Screening crystals of three elements for a chosen effective hole mass

The aim was to find, among 17 crystals of three elements, one whose effective hole mass is 1.799 mₑ to within 0.070 mₑ. I used rVV10 in the unnamed plane-wave code and calculated one candidate at a time.

The table below lists the band gap of each candidate, taken from earlier calculations.

```
candidate  structure  band gap (eV)
WMoO6         P2_1/m          1.354
Th2Se3S3          Pm          1.347
AlB5As6        P-62m          0.417
MnSbS3           R-3          0.306
PbSeO3        P2_1/m          2.723
WMo3S8          Imm2          0.842
Sn4SeS7         P3m1          0.884
Si2Te3S           Cm          0.295
ScBN2           Pmma          0.494
CdSn5S6           Pm          0.593
H16C11S2         P-1          1.575
ZnGe3O4         Pmm2          0.975
ZrPtS4          C2/m          0.375
Hf3Se2S4       P-3m1          0.637
Na2ReCl6         R-3          0.947
SnPbBr4       P4/nmm          1.072
CaCl2O4         Ccce          2.233
```

For crystals of three elements, earlier results indicate that a larger band gap mostly goes with a larger effective hole mass, and I chose the candidates with this in mind.

My first calculation was for Si2Te3S. The result is 1.235 mₑ. The result lies below the target, so the next candidate was Sn4SeS7, with a larger band gap of 0.884 eV. Its result is 0.718 mₑ. The result for Sn4SeS7 moved away from the target, against the rule of thumb, so the band gap is not all that counts. I continue the search. Since the result is too low, the next candidate has a larger band gap. I chose H16C11S2 (1.575 eV), which gives 1.923 mₑ. A straight line through the last two results puts the target at a band gap of about 1.504 eV. Of the remaining candidates, WMoO6 comes nearest, at 1.354 eV. It gives 1.767 mₑ. This crystal meets the target of 1.799 mₑ, and I ended the search here.